Calculations with MACE-MPA-0 in MACE were run on 12 crystals that contain gallium, one at a time, to find one whose density reached 3.74 g/cm³ within 0.20 g/cm³.

The mean atomic mass of each candidate was already known:

```
candidate,structure,mean atomic mass (u)
GaIn4As2N3,R3m,72.09
Al3Ga2As3P2,R3m,50.71
GaIn2N3,I4/mmm,56.90
Al3GaO6,Cm,24.67
AlGa3S6,R3,42.85
TaVBe2Ga2,P-6m2,64.89
Al2Ga3As5,R3m,63.77
Ga2In3As3N2,Cm,73.67
Ga2AsP,F-43m,61.34
Ga2AsN,R3m,57.09
GaCd2CuS4,I-42m,60.79
Al2Ga4As5P,P1,61.54
```

Previous results for crystals that contain gallium had shown that the density was mostly higher where the mean atomic mass was higher. This was used to pick candidates. The first crystal calculated was TaVBe2Ga2, with a result of 8.46 g/cm³. Too high, so a crystal with a lower mean atomic mass was taken next: AlGa3S6 (mean atomic mass 42.85 u). It gave 3.84 g/cm³. That matched the target of 3.74 g/cm³ within the tolerance, and the search among crystals stopped here.